Searching crystals that contain silicon for a target minimum direct gap

Among 12 crystals that contain silicon, we looked for a minimum direct gap of 4.42 eV, within 0.20 eV. The minimum direct gap was computed with LDA in CP2K 2026.2 for one candidate at a time.

Earlier calculations provide the formation energy for all candidates. The table lists them.

```
candidate     structure  formation energy (eV/atom)
SiGe5              P2_1                      0.1469
SiS2               Ibam                     −0.7483
Si3CO8             P3m1                     −2.3665
Si3N4            P6_3/m                     −1.4926
MgCu2SiSe2S2       Fmm2                     −0.6625
TiSi2O6            C222                     −3.0511
SiGe4              C2/m                      0.0107
ZrSiO4             Cmmm                     −3.2013
Zn2SiGeAs4           Pc                     −0.1421
Si5Ge              C2/m                      0.0175
Si5Sn             I-4m2                      0.0881
Si4SnC5            P3m1                      0.0670
```

Earlier results for crystals that contain silicon show that those with a higher formation energy mostly have a smaller minimum direct gap. We used this to guide the choice. The first calculation, for SiGe5, gives 0.73 eV. To raise the result, we chose Si3CO8, whose formation energy is lower (−2.3665 eV/atom). This gives 5.33 eV. A straight line through the last two results points to a formation energy near −1.8693 eV/atom. The nearest candidate left is Si3N4 (−1.4926 eV/atom), and it gives 4.36 eV. It is therefore the crystal we were looking for. The search took three runs.